This search uses r2SCAN+D3(BJ) in GPAW to find out at which pressure the lattice parameter a of Sn2SeS3 (P3m1) comes to 3.6846 Å, within 0.0030 Å. Runs can be done only at 0, 1, 2 and 4 GPa, and at no other settings.

Run one is at 0 GPa and comes out at 3.6991 Å. The value so far is too high. Since pressure usually shortens the lattice parameters, the next run uses 1 GPa, which gives 3.6852 Å. This result is within tolerance, and the search is done.